Using PBE in GPAW, we searched for the shear strain between [001] and [100] at which the mean nearest-neighbour distance of SiGe7 (Amm2) equalled 2.443 Å within 0.001 Å. Calculations were limited to the settings 0, +2.25, +4.5 and +6.75 %.

Starting at 0 %, we found 2.465 Å. With the first run at the end of the available range and its result too high, every remaining candidate lay on one side. We took +2.25 % next and obtained 2.461 Å. The last step went the right way but not far enough, so the next run was made further on, at +6.75 %. It gave 2.443 Å. With the result inside the tolerance around the target of 2.443 Å, the search finished after three runs.